This search looked for a crystal among 11 barium vacancies whose defect formation energy was 8.1 eV to within 0.3 eV. Each candidate was calculated separately with PET-OMat-S in UPET.

Earlier calculations had already given outward shift of the neighbours for every candidate. These values are listed below.

| candidate | crystal structure | defect | mean outward shift of neighbours (Å) |
|---|---|---|---|
| BaTaO3 | cubic perovskite | Ba vacancy, cell of 34 atoms | 0.04 |
| Ba3ZrTi2O9 | Amm2 | Ba vacancy (site 1 of 2), cell of 29 atoms | 0.05 |
| Ba3CaCl4F4 | I4mm | Ba vacancy (site 1 of 2), cell of 23 atoms | 0.39 |
| Ba3Zn2Au2P4 | P-3m1 | Ba vacancy (next to 6 Au and 6 P), cell of 32 atoms | 0.00 |
| BaSi2 | P6/mmm | Ba vacancy, cell of 35 atoms | 0.02 |
| Ba2ZrTiO6 | Fm-3m | Ba vacancy, cell of 39 atoms | 0.06 |
| BaCaGe2O6 | P4/mmm | Ba vacancy, cell of 39 atoms | 0.05 |
| BaAlBO3F2 | P-62c | Ba vacancy, cell of 47 atoms | 0.12 |
| Ba2BiSb2 | Immm | Ba vacancy, cell of 24 atoms | 0.01 |
| K2BaSi4 | Ima2 | Ba vacancy (16-fold site), cell of 27 atoms | -0.02 |
| BaBr2 | Pnma | Ba vacancy, cell of 23 atoms | -0.08 |

In earlier results for barium vacancies, a higher defect formation energy was mostly found where the outward shift of the neighbours was larger. This trend guided the search.

For the first candidate, the Ba vacancy in BaAlBO3F2, the calculated defect formation energy was 10.6 eV.

Being too high, the value called for a crystal with a smaller outward shift of the neighbours. The Ba vacancy in BaTaO3, at 0.04 Å, was chosen and gave 1.1 eV.

A straight line through the last two results put the target at an outward shift of the neighbours of about 0.10 Å. Of the remaining candidates, the Ba vacancy in Ba2ZrTiO6 came nearest, with 0.06 Å, and it gave 7.9 eV.

This crystal was accepted as the one sought, which ended the search.